The question is which biaxial strain in the (001) plane brings the band gap of In2SiGeO7 (Cm) to 2.449 eV, within 0.010 eV. It is answered by PBEsol calculations carried out with Quantum ESPRESSO 7.5. Runs are available at -2, -1, 0, +1 and +2 % and at no intermediate or further settings.

At 0 %, the first calculation gives 2.513 eV. The value is above the target, and the direction of change is not yet known, so a second run is done at −2 %, giving 2.580 eV. A straight line through the last two runs reaches the target at about +1.9 %. The nearest available setting is +2 %, which gives 2.342 eV. The target lies between the results at 0 % and +2 %, so the next run is at +1 %, between them. It gives 2.449 eV. Since this is close enough to 2.449 eV, the search is complete.